# Looking through crystals that contain germanium for a given Young's modulus

The task is to find, among 8 crystals that contain germanium, one with a Young's modulus of 84 GPa (within 2 GPa). Candidates are calculated one by one using GFN1-xTB in tblite.

Here is the volume per atom of each candidate, from earlier calculations.

```
candidate         volume per atom (Å³)
Ge4PbC3 (P3m1)                  16.858
Ge9Sn2C (Cm)                    22.491
Si10GeSn5 (P2)                  24.367
Si14GeSn (Amm2)                 22.620
ZrSi3Ge3C (P3m1)                20.898
Si7GeSn2 (R3m)                  24.044
Ge9Sn (Imm2)                    24.991
Si3GeSn2 (Imm2)                 25.510
```

The choice is guided by earlier results for crystals that contain germanium. There, crystals with a larger volume per atom mostly had a lower Young's modulus.

For Si10GeSn5, the first candidate, the calculation gives 71 GPa. The result is too low. We move to Ge9Sn2C, whose volume per atom is smaller at 22.491 Å³, and get 84 GPa. That matches 84 GPa within the tolerance, so this is our crystal.